Matching a wanted ionisation energy within films with (11-20) faces

This section looks for an ionisation energy of 7.0 eV, within 0.1 eV, among 13 films with (11-20) faces. We compute the ionisation energy of each candidate separately, with HSE06@PBE in GPAW 26.7.0. These calculations start from structures relaxed beforehand with r2SCAN. The table below gives the band gap of every candidate. These values come from earlier calculations.

| candidate | crystal structure | film | band gap (eV) |
|---|---|---|---|
| MgCdS2(11-20) | R3m | 8.1 Å | 3.362 |
| Si5Sn(11-20) | P3m1 | 8.0 Å, H-capped | 1.788 |
| GeSnSeS(11-20) | R3m | 4.0 Å | 1.691 |
| MgHfIn2O6(11-20) | P-3m1 | 7.0 Å | 3.371 |
| MgPbSe2(11-20) | R-3m | 8.1 Å | 2.377 |
| CdHgS2(11-20) | R3m | 8.3 Å | 1.975 |
| AlInSbP(11-20) | R3m | 4.3 Å | 2.304 |
| GaP(11-20) | wurtzite | 7.7 Å | 2.461 |
| GaBN2(11-20) | P3m1 | 4.3 Å | 2.768 |
| InAlSb2(11-20) | R3m | 4.5 Å | 1.789 |
| SnPbTeSe(11-20) | R3m | 8.8 Å | 1.297 |
| Zn2TeSe(11-20) | P3m1 | 8.4 Å | 2.735 |
| Cs2PtC2(11-20) | P-3m1 | 8.6 Å | 1.349 |

In earlier results for films with (11-20) faces, the band gap and the ionisation energy mostly rise together. A larger band gap thus points to a higher ionisation energy. This guides the choice. The first candidate is GeSnSeS(11-20). Its ionisation energy comes out at 5.2 eV. Too low. The next candidate should have a larger band gap. GaBN2(11-20), at 2.768 eV, gives 6.1 eV. This is too low. So a crystal with a larger band gap is next: MgCdS2(11-20), with a band gap of 3.362 eV. It gives 7.0 eV. The crystal matches the target within the tolerance. The search ends.